The band gap of ScTaSiGeO8 (I-4m2) as a function of biaxial strain in the (001) plane: locating the target

For ScTaSiGeO8 (I-4m2), we are looking for the biaxial strain in the (001) plane that gives a band gap of 4.12 eV within 0.01 eV. Each run is an r2SCAN+rVV10 calculation in VASP. All geometries come from an earlier relaxation with r2SCAN. The available settings are 0, +0.8, +1.6 and +2.4 %, and nothing in between can be run.

First up is the run at 0 %, which gives 4.27 eV. A value that is too high from the very end of the range narrows things down to one side. Our next run therefore used +1.6 %, and it returned 4.18 eV. From the last two points, a straight line hits the target at roughly +2.67 %. The closest setting on offer is +2.4 %, with a result of 4.12 eV. With that inside the tolerance, we can stop. The search used three runs altogether.